## Finding the share of In replaced by Al that gives AgInTe2 (I-42d) a wanted effective hole mass

Question: what share of In replaced by Al gives AgInTe2 (I-42d) an effective hole mass of 0.31 mₑ, within 0.01 mₑ? Runs at several settings with r2SCAN in VASP answer it. Only the following settings can be run: 0, 25, 50, 75 and 100 %.

Run 1 is at 50 %. It gives 0.26 mₑ. The result lies below the target. To find the direction, a second point is calculated at 25 %. It gives 0.20 mₑ. The linear estimate from the last two runs is about 71 %. The nearest setting that can be used is 75 %. It gives 0.28 mₑ. A linear estimate through the two latest runs points to about 94 %. Taking the nearest setting, 100 %, we obtain 0.31 mₑ. Since this lies within the tolerance, the setting is accepted and the search ends.